### Finding the share of P replaced by Sb at which AlInAsP (P3m1) reaches a wanted Poisson's ratio

At which share of P replaced by Sb does the Poisson's ratio of AlInAsP (P3m1) reach 0.3414, within 0.0010? We answer this with SevenNet-0 calculations in SevenNet. Runs can be performed at 0, 33.3, 66.7 and 100 %, but not at any intermediate setting.

The first calculation, at 33.3 %, yields 0.3281.

The value is below the target. A second run at 66.7 % is needed to find the direction, and gives 0.3372.

We moved in the right direction but fell short, and try 100 % next. It gives 0.3411.

The result falls within the tolerance, and no further runs are needed.

All the runs described above appear in the following table, in the order in which they were made.

```
share replaced (%),Poisson's ratio
33.3,0.3281
66.7,0.3372
100,0.3411
```